Screening films that contain aluminium by ionisation energy

Which of 12 films that contain aluminium has an ionisation energy of 4.50 eV, within 0.05 eV? We calculate the ionisation energy for one candidate at a time, with MS2 in VASP. All structures are first relaxed with PBEsol. Only then do we compute the values.

The table below shows the band gap for each candidate, taken from earlier calculations.

| candidate | crystal structure | film | band gap (eV) |
|---|---|---|---|
| AlIn4AsP4(11-20) | R3m | 8.3 Å | 1.502 |
| Al5As4P(100) | I-4m2 | 8.0 Å | 1.442 |
| AlIn2SbAs2(11-20) | P3m1 | 8.7 Å | 1.151 |
| InAlSb2(11-20) | R3m | 9.0 Å | 0.902 |
| MgAlGaO4(11-20) | R3m | 7.9 Å | 2.753 |
| AlAs(110) | zinc blende | 14.1 Å | 1.125 |
| Al2In3As4N(010) | R3m | 8.1 Å | 0.920 |
| Sc3AlInN5(110) | I4mm | 8.9 Å | 1.031 |
| AlBBiAs(11-20) | R3m | 5.9 Å | 0.177 |
| AlBN2(11-20) | P3m1 | 8.6 Å | 2.921 |
| AlGaPN(11-20) | P3m1 | 5.2 Å | 1.576 |
| AlSb(10-10) | wurtzite | 11.3 Å | 1.278 |

Earlier data on films that contain aluminium show a trend. Those with a larger band gap mostly also have a higher ionisation energy. We let this trend guide the search. AlAs(110) goes first. It gives 5.63 eV. Above the target. Next comes AlBBiAs(11-20), with a smaller band gap of 0.177 eV. It gives 4.53 eV. So this crystal is the one we want. The search ends.